The target is an in-plane stress of -2.723 GPa for SnSeS (P3m1), within 0.300 GPa. The setting to vary is the biaxial strain in the (0001) plane. Each run uses SevenNet-0+D3(BJ) in SevenNet 0.13.0. We can run the calculation at -2.4, -1.2, +1.2 and +2.4 % only.

First run: +2.4 %. Result: 2.431 GPa.
At this point the value is too high. The next setting follows from a known fact: more stretching needs more tensile stress. So we take +1.2 %. This gives 1.270 GPa.
From the last two runs, a straight line puts the target at about -2.9 %. The nearest setting is -2.4 %. There we get -2.926 GPa.
The result is close enough to -2.723 GPa. The search ends after three runs.